The question is which of 12 crystals that contain bismuth has a longitudinal speed of sound of 3.09 km/s, within 0.08 km/s. The longitudinal speed of sound is calculated with PET-OMAD-S in UPET, one candidate at a time. Each candidate's mean atomic mass, known beforehand, is given below.

```
candidate            mean atomic mass (u)
NaBiS2 (Cmmm)                          74
CdSnBiP (R3m)                         118
GaInBiAs (R3m)                        117
CuAuSnBi (P3m1)                       147
LiIn2BiSe2 (I-4m2)                    101
TaNbBiAs (Imm2)                       139
Li4Mg4BiAs3 (P-43m)                    47
TaAl2BiO8 (P2)                         48
GaAuBi2 (P4/mmm)                      171
InCuAu2Bi (P3m1)                      156
YScNi2Bi2 (P-4m2)                     112
GaBi (wurtzite)                       139
```

For crystals that contain bismuth, earlier results show that a higher mean atomic mass mostly goes with a lower longitudinal speed of sound, and this guides the choice. For GaInBiAs, the first candidate, the longitudinal speed of sound comes out as 3.34 km/s. Since the result is too high, TaNbBiAs is taken next, with its higher mean atomic mass of 139 u. It gives 4.40 km/s. Against expectation from the mean atomic mass, the result for TaNbBiAs lies further from the target. Further candidates follow. Since the result lies above the target, the next candidate should have a higher mean atomic mass. The choice is GaAuBi2 (171 u), giving 2.62 km/s. Drawn through the last two results, a straight line meets the target at a mean atomic mass of about 163 u. Nearest among those left is InCuAu2Bi, at 156 u. It yields 2.84 km/s. The result is too low, which points to a lower mean atomic mass. The next candidate is therefore CuAuSnBi, with a mean atomic mass of 147 u, and it gives 3.14 km/s. With this value inside the tolerance, the search is complete after five runs.